We want the transverse speed of sound of Si (diamond) to come to 3.796 km/s, give or take 0.100 km/s, and we look for the share of Si replaced by Ge that does this. Each run is a PBE calculation in VASP. We can only run the calculation at the following settings: 0, 25, 50, 87.5 and 100 %.

At 0 %, the starting point, the result is 5.244 km/s. With the first run at one end of the range giving too high a value, the search can only continue toward the other end. The next step is 25 %, which yields 4.393 km/s. From the last two runs, a straight line suggests 43 %. We take the nearest available setting, 50 %, and obtain 3.858 km/s. With this, we are within the tolerance of the target, and no further runs are needed.